**Searching among crystals that contain sulfur for a prescribed basal-plane lattice thermal conductivity at 300 K**

We seek, among 9 crystals that contain sulfur, a crystal with a basal-plane lattice thermal conductivity at 300 K of 11.89 W/(m K) to within 0.50 W/(m K). Each candidate is calculated in turn with PET-OMAD-S, using UPET. As a starting point, the following table lists the Debye temperature for each candidate, as known from earlier calculations.

| candidate | elastic Debye temperature (K) |
|---|---|
| CdHgS2 (P3m1) | 177 |
| ZnBeS2 (P-4m2) | 472 |
| RbLaS2 (R-3m) | 226 |
| Zn2CdS3 (I-4m2) | 297 |
| Mg2Zn2CdS5 (I-4m2) | 302 |
| Cd5Se4S (R3m) | 183 |
| Cd2TeS (P-4m2) | 177 |
| Cd6Te3Se2S (P3m1) | 169 |
| Zn3CdSe2S2 (P3m1) | 267 |

For crystals that contain sulfur, earlier results suggest a simple guide: a higher Debye temperature usually comes with a higher basal-plane lattice thermal conductivity at 300 K. The choice of candidates follows this rule.

1. The first candidate is RbLaS2, whose basal-plane lattice thermal conductivity at 300 K comes out as 2.16 W/(m K).
2. Being too low, this points towards a higher Debye temperature. The candidate Mg2Zn2CdS5, with a Debye temperature of 302 K, gives 11.99 W/(m K).

That agrees with 11.89 W/(m K) within the tolerance, so this crystal is the one we were looking for.